### Mean nearest-neighbour distance of Sn (diamond) as a function of biaxial strain in the (001) plane

I ran PBEsol in Quantum ESPRESSO to find the biaxial strain in the (001) plane at which Sn (diamond) reaches a mean nearest-neighbour distance of 2.827 Å. The tolerance was 0.001 Å. I can only run it at -1, -0.5, 0, +0.5 and +1 %.

I started at +0.5 %. That gives 2.833 Å. The current value is too high. The relevant fact here is that stretching a crystal usually moves its atoms apart. Following it, the next setting is -0.5 %. That run gives 2.824 Å.

From the last two runs, a linear estimate gives about -0.17 %. The closest available choice is 0 %. The result there is 2.827 Å. That is close enough to the target of 2.827 Å, and I stopped there.